## Screening of crystals of space group I4_1/amd for a given net spin moment per atom

This report covers a search among 8 crystals of space group I4_1/amd for a net spin moment per atom of 0.845 μB within 0.050 μB. Each candidate is calculated separately with PBE in GPAW.

Table of volumes per atom for all candidates, taken from earlier calculations:

| candidate | volume per atom (Å³) |
|---|---|
| CoCu | 11.475 |
| MnCoO2 | 10.000 |
| MnFeO2 | 10.476 |
| MnZnO2 | 10.754 |
| FeCu | 11.886 |
| CeVO4 | 14.661 |
| MnCrO2 | 11.903 |
| MnNiO2 | 10.062 |

Guiding rule, from earlier results for crystals of space group I4_1/amd: the volume per atom and the net spin moment per atom mostly move in opposite directions, so a larger volume per atom points to a smaller net spin moment per atom.

The search begins with MnZnO2, for which the result is 1.240 μB.

The value exceeds the target. Next is CoCu, which has a larger volume per atom (11.475 Å³). Result: 0.828 μB.

That matches the target of 0.845 μB, so this crystal is the one sought. The search is complete after two runs.